How the pressure can bring TiSe2 (CdI2 type) to a wanted density

At which pressure does the density of TiSe2 (CdI2 type) come to 5.69 g/cm³, within 0.02 g/cm³? This question is answered here with PBE+D3(BJ) calculations in GPAW. Only the settings 0, 1, 2 and 4 GPa were available for the runs.

A first run was made at 0 GPa and gave 5.57 g/cm³.
It is known that pressure raises the density. As the current value was too low, this pointed towards 1 GPa, and that run returned 5.69 g/cm³.
This value is sufficiently close to the target, and so no further runs were needed.